### Crystals of two elements: search by minimum direct gap

Among 13 crystals of two elements, we look for a minimum direct gap of 6.949 eV, within 0.200 eV. One candidate at a time, GLLB-SC calculations in GPAW 26.7.0 give the minimum direct gap. All structures come from a prior relaxation with PBEsol. The following table gives the mean atomic mass, known in advance, for each candidate.

```json
[
  {"candidate": "MgO (wurtzite)", "mean atomic mass (u)": 20},
  {"candidate": "GaP (R-3m)", "mean atomic mass (u)": 50},
  {"candidate": "WO3 (P4/nmm)", "mean atomic mass (u)": 58},
  {"candidate": "WO3 (P6/mmm)", "mean atomic mass (u)": 58},
  {"candidate": "PbF2 (Pnma)", "mean atomic mass (u)": 82},
  {"candidate": "Ba2S3 (I4_1md)", "mean atomic mass (u)": 74},
  {"candidate": "TiS2 (I-42d)", "mean atomic mass (u)": 37},
  {"candidate": "GaCl2 (Pnna)", "mean atomic mass (u)": 47},
  {"candidate": "KTe (P-62m)", "mean atomic mass (u)": 83},
  {"candidate": "PtS (P4_2/mmc)", "mean atomic mass (u)": 114},
  {"candidate": "CdTe (wurtzite)", "mean atomic mass (u)": 120},
  {"candidate": "Ga2O3 (R-3)", "mean atomic mass (u)": 37},
  {"candidate": "ZnSe (P6_3mc)", "mean atomic mass (u)": 72}
]
```

Among crystals of two elements, a higher mean atomic mass mostly goes with a smaller minimum direct gap, according to earlier results. This guides which candidate we try.

First comes GaP, with a result of 1.889 eV.

The value falls short, and MgO (mean atomic mass 20 u, which is lower) comes next, giving 6.929 eV.

That makes this crystal the one we want, and we stop here.